We looked for a crystal among 8 crystals of the WC type whose density is 13.4 g/cm³, within 0.3 g/cm³, calculating one candidate at a time using BLYP in SIESTA.

The table below gives the mean atomic mass of each candidate, which is known beforehand.

| candidate | mean atomic mass (u) |
|---|---|
| MoC | 54.0 |
| TaC | 96.5 |
| MoP | 63.5 |
| HfN | 96.2 |
| TaN | 97.5 |
| VN | 32.5 |
| WC | 97.9 |
| MoN | 55.0 |

The choice is guided by earlier results for crystals of the WC type. In these, crystals with a higher mean atomic mass mostly also have a higher density.

The search begins with TaN, which gives 14.4 g/cm³. Too high, so we looked for a lower mean atomic mass. The choice is TaC, whose mean atomic mass is 96.5 u, and the result is 13.3 g/cm³. That settles it. This crystal is the one looked for, after two runs in total.